# The electronic permittivity of crystals that contain sodium and a search for a chosen value

Among 15 crystals that contain sodium, I searched for the one whose electronic permittivity is 3.020, with a tolerance of 0.100. I calculated the electronic permittivity for each candidate in turn using PBEsol in VASP 6.6.1. For each candidate, the band gap is known from earlier calculations, as shown in the following table.

| candidate | structure | band gap (eV) |
|---|---|---|
| NaNbS2 | P6_3/mmc | 0.59 |
| Na3LiF4 | Pm-3m | 6.53 |
| NaReO4 | I4_1/amd | 3.95 |
| NaLiN2O6 | R-3 | 3.00 |
| Rb3NaF4 | Pm-3m | 5.03 |
| BaNa2MgP2O8 | P-3m1 | 5.00 |
| NaNbO3 | Amm2 | 2.02 |
| NaLiGeTeO6 | R3 | 3.10 |
| Na3AgO2 | R-3m | 1.31 |
| NaCl | rock salt | 5.02 |
| Na5Li3O4 | P-43m | 2.68 |
| Na4IBr3 | Pm-3m | 3.90 |
| NaLiSi4N6 | Cm | 4.50 |
| NaHgAs3O6 | R3 | 1.52 |
| Na8SeS3 | Pm-3m | 2.30 |

Since earlier results for crystals that contain sodium show that a larger band gap mostly means a lower electronic permittivity, I used the band gap to decide where to look next.

For Na3LiF4, the first candidate, I got an electronic permittivity of 1.921. Since the result was below the target, I moved to a smaller band gap and tried Rb3NaF4 (5.03 eV), which gave 2.092. Because the result was too low, I looked for a smaller band gap and chose NaReO4 at 3.95 eV. I got 2.515. From a linear estimate based on the last two results, the target should lie near a band gap of 2.66 eV. The closest remaining candidate was Na5Li3O4, at 2.68 eV, which gave 3.096. So this is the crystal I was searching for, and I stopped at this point.